### Adjusting biaxial strain in the (001) plane to reach a target band gap in ZrTiPb2O6 (P4mm)

Calculations at the LDA level in Quantum ESPRESSO 7.5 are used here to find at which biaxial strain in the (001) plane the band gap of ZrTiPb2O6 (P4mm) equals 1.635 eV, within 0.005 eV. At present, the calculations can be carried out at -2.4, -1.2, 0, +1.2 and +2.4 % only.

At +2.4 %, the first result is 1.693 eV. Starting from an end setting gave a result that is too high. The search therefore proceeds in the one direction left open, to 0 %, where the result is 1.634 eV. With this result inside the tolerance, no further runs are needed. By interpolation, the value would be exactly 1.635 eV at about +0.04 %.